## Progress on finding the biaxial strain in the (001) plane that gives Ge11Sn5 (Pm) the wanted mean nearest-neighbour distance

At what biaxial strain in the (001) plane does the mean nearest-neighbour distance of Ge11Sn5 (Pm) come to 2.510 Å, within 0.001 Å? To answer this, we ran calculations with PBEsol in VASP 6.6.1 at a sequence of settings. Only the settings -0.8, 0, +0.8 and +1.6 % were available for runs, and no values between them have been computed.

At +0.8 %, the first calculation returned 2.522 Å. The value obtained so far was too high, and since stretching a crystal usually moves its atoms apart, the search moved to -0.8 %, which gave 2.510 Å. The result matches the target of 2.510 Å within the tolerance, and with two runs made the search was finished.